Tuning the electron affinity of PtSnSe4 (single layer) by biaxial strain in its plane

At which biaxial strain in its plane does the electron affinity of PtSnSe4 (single layer) come to 4.726 eV, within 0.006 eV? Calculations with r2SCAN in GPAW are used to answer this. The calculations use geometries relaxed earlier with PBE. The available settings are limited to -3, -1.5, 0, +1.5 and +3 %.

A first run at 0 % yields 4.754 eV.
The value is too high. A single run gives no direction, so a second run follows at +3 %, giving 4.811 eV.
From a straight line through the two latest points, the target lies at about -1.5 %. At -1.5 %, the nearest setting, the result is 4.726 eV.
The result lies close enough to the target of 4.726 eV, so no further run is needed.

For reference, all runs are tabulated below in the order of execution.

```
strain (%)	electron affinity (eV)
0	4.754
3	4.811
-1.5	4.726
```